The aim is to find the strain along [001] under uniaxial stress at which Al2InN3 (Cmc2_1) has a minimum direct gap of 1.87 eV, within 0.01 eV. The runs were made with r2SCAN+rVV10 in VASP 6.6.1. The calculations start from structures that had been relaxed beforehand with r2SCAN. Calculations can be run only at the settings -1.5, -0.75, 0, +0.75 and +1.5 %, so the answer has to be taken from among these values.

The result of the first run, at 0 %, is 1.95 eV. This lies above the target. To see which way the value moves, a second run is made at -1.5 %, which gives 2.01 eV.

A straight line through the last two runs reaches the target at about +2.00 %. The nearest available setting is +1.5 %, which gives 1.88 eV. The result lies within the tolerance, and the search stops here.